So for CsCl (CsCl type), we're looking for the pressure where the lattice parameter a comes out at 3.9047 Å, within 0.0100 Å. The runs are PET-OMAD-S, done in UPET. Runs are possible at 0, 1.5, 3, 4.5 and 6 GPa. That's the full list.

The first run is at 4.5 GPa, and it gives 3.8491 Å. So far the value is too low. We know that pressure usually shortens the lattice parameters. So the next setting is 1.5 GPa. It gives 3.9704 Å. A linear estimate from the last two runs says about 3.1 GPa. Closest available is 3 GPa. It gives 3.9027 Å. That does it. The value at 3 GPa is 3.9027 Å, within range of 3.9047 Å.